**Pressure and the shortest interatomic distance of KTaO3 (cubic perovskite)**

At which pressure does the shortest interatomic distance of KTaO3 (cubic perovskite) reach 1.950 Å, within 0.002 Å? Calculations with LDA in the unnamed plane-wave code answer this. We can compute results at -2, -1, 0, 0.3, 0.7, 1.5, 3, 5, 7.5 and 10 GPa, and at no other setting.

First, a run at 0 GPa. It gives 1.976 Å. A value that is too high calls for a change of setting. Since pressure usually brings the atoms closer together, the change went toward 1.5 GPa. This gave 1.972 Å. The last two runs suggest, on a straight line, about 9.75 GPa. So the next run is at 10 GPa, the nearest setting. It gives 1.949 Å. The value falls within the tolerance. The search took three runs in all.